Which biaxial strain in the (001) plane brings the volume per atom of W (bcc) to 15.784 Å³ within 0.060 Å³? Runs with spline MEAM in LAMMPS answer this. We can only run the calculations at -3, -1.5, 0, +1.5 and +3 %.

We start at +3 %. The result is 16.814 Å³. The current value is too high, and stretching a crystal usually gives it more volume. We therefore try 0 % and get 16.203 Å³. A straight line through the last two runs reaches the target near -2.1 %. The closest available setting is -1.5 %, which gives 15.911 Å³. Right direction, but too short. We continue to -3 % and get 15.632 Å³. Neighbouring settings -3 % and -1.5 % bracket the target of 15.784 Å³. Neither result is close enough. The nearer one is -1.5 %, with 15.911 Å³. A straight line between them meets the target at about -2.2 %.